The task is to find which of 13 films that contain molybdenum has a density of states near the Fermi level of 0.891 states/eV per atom, within 0.030 states/eV per atom. The density of states near the Fermi level is calculated for one candidate at a time with PBE in VASP.

The table below lists the mean nearest-neighbour distance of each candidate, taken from earlier calculations.

```
candidate	crystal structure	film	mean nearest-neighbour distance (Å)
RuMo(11-20)	WC type	5.5 Å	2.5911
MoAsP(010)	Cmc2_1	11.6 Å	2.3906
Co2MoB4(100)	Immm	6.0 Å	1.9151
W2Mo(010)	Fmmm	11.3 Å	2.6930
TiMoGe2(010)	P-6m2	9.1 Å	2.5895
NbMoN2(11-20)	P6_3/mmc	4.3 Å	2.0673
WMoN2(100)	Imm2	7.2 Å	2.1265
WMoC(001)	P2_1/c	6.1 Å	2.0798
MoC(11-20)	WC type	5.8 Å	2.0921
RuMoP(10-10)	P-62m	5.2 Å	2.3849
TiMoCS(11-20)	P-6m2	4.8 Å	2.1555
Mo2AsP(100)	Pmn2_1	9.9 Å	2.4346
Cs2Mo(001)	Pnma	18.9 Å	4.0639
```

Earlier results show that for films that contain molybdenum the density of states near the Fermi level is mostly higher when the mean nearest-neighbour distance is larger. The choice of candidates follows this trend.

1. For the first candidate, WMoC(001), the density of states near the Fermi level comes out as 0.729 states/eV per atom.
2. Since the value falls short of the target, the search moves to a larger mean nearest-neighbour distance and takes Mo2AsP(100) (2.4346 Å). Its result is 0.657 states/eV per atom.
3. For Mo2AsP(100), the result departs from the target instead of approaching it. This indicates that the mean nearest-neighbour distance does not account for everything. The search continues nonetheless. As the result lies below the target, W2Mo(010) is chosen next for its larger mean nearest-neighbour distance of 2.6930 Å. It yields 0.729 states/eV per atom.
4. The result is too low. The next candidate therefore has a larger mean nearest-neighbour distance: Cs2Mo(001), at 4.0639 Å, which gives 0.893 states/eV per atom.

Cs2Mo(001) meets the target with 0.893 states/eV per atom, after four runs.